## W2TeS3 (Imm2): choosing the biaxial strain in the (010) plane to obtain a given minimum direct gap

To find the biaxial strain in the (010) plane that brings the minimum direct gap of W2TeS3 (Imm2) to 0.551 eV within 0.020 eV, a series of PBE+D3(BJ) calculations was run in VASP. Calculations are, however, available only at -0.8, 0, +0.8 and +1.6 %, so the answer must be drawn from these settings alone.

The first run, at 0 %, gives 0.769 eV. The result lies above the target, but one run cannot indicate the direction to move. A second run at +0.8 % gives 0.660 eV. Drawing a straight line through the two most recent results, one expects the target at roughly +1.60 %. At +1.6 %, the nearest available setting, the value is 0.554 eV. With the target met to within the tolerance, nothing further is required.